# Mean nearest-neighbour distance of AlGa5P4N2 (Cm) as a function of strain along [010] under uniaxial stress

For AlGa5P4N2 (Cm), the strain along [010] under uniaxial stress is sought at which the mean nearest-neighbour distance equals 2.1479 Å to within 0.0006 Å. The runs are done with MACE-MPA-0 in MACE. The available settings are limited to -3, -2, -1 and 0 %.

The run at 0 % comes first and gives 2.1524 Å. It is known that stretching a crystal usually moves its atoms apart. The value so far being too high, -2 % was chosen next and gave 2.1461 Å. By a straight line through the two latest values, the target lies at about -1.4 %. At -1 %, the nearest setting, the result is 2.1493 Å. Settings -2 % and -1 % are next to each other and their results enclose the target of 2.1479 Å. Neither is close enough. The closer of the two is -1 %, at 2.1493 Å. On a straight line between them, the target lies near -1.4 %.